Searching crystals of three elements for a crystal with a chosen transverse speed of sound

One of 12 crystals of three elements is wanted with a transverse speed of sound of 4.57 km/s, within 0.10 km/s. Candidates are calculated one at a time with r2SCAN, using the unnamed plane-wave code. What is known beforehand is the mean atomic mass of each crystal, listed in the table below.

```
candidate         mean atomic mass (u)
Y3CdN (Pm-3m)                    78.63
Mg2CdO3 (P2_1/m)                 34.84
CoRu5Sn6 (C2/m)                 106.38
RuSiGe (P4/nmm)                  67.26
Li8GeO6 (P6_3cm)                 14.94
Ti2N2O (Cmc2_1)                  27.95
SiGeO4 (Cmmm)                    27.45
Ti3AlC (Pm-3m)                   36.52
Al4AsP3 (Amm2)                   34.47
TiTaGe2 (P4/mmm)                 93.52
YIn2N3 (P-3m1)                   60.09
LiTaO3 (R3c)                     47.18
```

Past results for crystals of three elements suggest that a higher mean atomic mass mostly comes with a lower transverse speed of sound. The search leans on that tendency when picking candidates. The first candidate is Mg2CdO3, and its transverse speed of sound comes out at 4.04 km/s. The result falls short, which calls for a crystal with a lower mean atomic mass. The choice falls on Li8GeO6, at 14.94 u, and the calculation gives 4.60 km/s. That is within the tolerance, so this crystal is the one the search was looking for, found after two runs.